Calculations at the PBE+D3 level in SIESTA are used here to find at which biaxial strain in the (001) plane the volume per atom of Ga3AlN4 (Pm) equals 10.952 Å³, within 0.020 Å³. The available settings are -3, -2, -1 and 0 %, and runs at settings in between are not possible.

Starting at −1 %, the calculation gives 11.255 Å³.

At present the value is too high. Physics tells us that stretching a crystal usually gives it more volume, so −3 % comes next. Its result is 10.956 Å³. The search is complete after two runs, since the value meets the tolerance.